### Searching crystals that contain aluminium for a target band gap

The aim is to find, among 10 crystals that contain aluminium, one with a band gap of 1.82 eV to within 0.10 eV. Each candidate was calculated in turn with TASK in GPAW. Before the calculations, the structures were relaxed using r2SCAN. Each candidate's mean atomic mass, already known, is given below.

```json
[
  {"candidate": "Al5Ga3As8 (Cm)", "mean atomic mass (u)": 59},
  {"candidate": "AlCuSe2 (I-42d)", "mean atomic mass (u)": 62},
  {"candidate": "AlInAs2 (P3m1)", "mean atomic mass (u)": 73},
  {"candidate": "AlAsS4 (I-4)", "mean atomic mass (u)": 38},
  {"candidate": "AlIn2N3 (Immm)", "mean atomic mass (u)": 50},
  {"candidate": "LaYAl2O6 (P-3m1)", "mean atomic mass (u)": 38},
  {"candidate": "BaSrTaAlO6 (F-43m)", "mean atomic mass (u)": 53},
  {"candidate": "AlInAs2 (I-42d)", "mean atomic mass (u)": 73},
  {"candidate": "AlIn2P3 (Imm2)", "mean atomic mass (u)": 58},
  {"candidate": "Al3InAs4 (I-42m)", "mean atomic mass (u)": 62}
]
```

Among earlier results for crystals that contain aluminium, those with a higher mean atomic mass mostly have a smaller band gap, which guides the choice here.

The first candidate is AlIn2P3, with a band gap of 2.53 eV. The value is too high, so the next candidate, AlCuSe2, has a higher mean atomic mass (62 u). It yields 2.28 eV. The result is above the target, so we moved to AlInAs2 (P3m1), whose mean atomic mass is higher at 73 u. It gives 1.79 eV. So this is the one, and the search is complete after three runs.